At which strain along [010] under uniaxial stress does the uniaxial stress of Pb4TeSeS2 (Cmmm) come to 1.324 GPa, within 0.300 GPa? We settle this by calculations with PBEsol in VASP 6.6.1. Calculations are available only at the following settings: -2, -1, +1 and +2 %.

Starting at -1 %, the result is -1.440 GPa. The value so far is too low. Since more stretching needs more tensile stress, the next setting to try is +1 %, which gives 1.268 GPa. This is within the tolerance, so the search ends here after two runs.